For In2Se3 (P6_1), the aim is a minimum direct gap of 1.36 eV, within 0.01 eV, by adjusting the pressure. Each run is calculated with MS2 in VASP. Before these calculations, the structures were relaxed with LDA. No settings other than 0, 0.5, 1, 1.5 and 2 GPa were accessible to the calculations.

The search starts at 0 GPa, which gives 1.44 eV. The value from the first run, made at an extreme setting, exceeds the target. With the search thus confined to one side, 0.5 GPa follows and gives 1.40 eV.

A linear estimate from the last two runs puts the target near 1.00 GPa. The closest setting available is 1 GPa, which gives 1.36 eV. The result meets the target of 1.36 eV within the tolerance, so the search stops here.